Goal: find, among 10 films with (010) faces, one with a density of states near the Fermi level of 0.538 states/eV per atom (±0.030 states/eV per atom). Each candidate is calculated in turn with AM05 in SIESTA 5.4.2.

The mean nearest-neighbour distance of every candidate is already known from previous calculations:

```
candidate     crystal structure                    film  mean nearest-neighbour distance (Å)
TiMoSi2(010)                  –  8 Å, Mo at the surface                               2.6405
Ag3NO3(010)                   –   9 Å, N at the surface                               2.0239
HfTiSi2(010)                  –  8 Å, Hf at the surface                               2.6435
Ag3O4(010)                    –   9 Å, O at the surface                               2.0309
VNi2(010)                     –   7 Å, V at the surface                               2.4282
Ag3SO3(010)                   –   9 Å, S at the surface                               2.0927
TaNb(010)                  Cmme                   7.0 Å                               2.7814
TiSi(010)                     –  8 Å, Ti at the surface                               2.6409
TiTaSi2(010)                  –  8 Å, Ta at the surface                               2.6411
VCrNi4(010)                   –  7 Å, Cr at the surface                               2.4075
```

Going by past results for films with (010) faces, those with a larger mean nearest-neighbour distance mostly show a higher density of states near the Fermi level, and the candidate is chosen accordingly.

The first candidate is TaNb(010), with a density of states near the Fermi level of 1.381 states/eV per atom.

Since the value is too high, the next candidate is Ag3SO3(010), whose mean nearest-neighbour distance is smaller (2.0927 Å). Result: 0.459 states/eV per atom.

Fell short. Next, VCrNi4(010), whose mean nearest-neighbour distance is larger at 2.4075 Å, gives 1.269 states/eV per atom.

Short answer: no hit. If the results so far and the search rule hold, the wanted crystal should have its mean nearest-neighbour distance between 2.0927 Å and 2.4075 Å, and the untried candidates all lie outside that range. Closest result: Ag3SO3(010) with 0.459 states/eV per atom.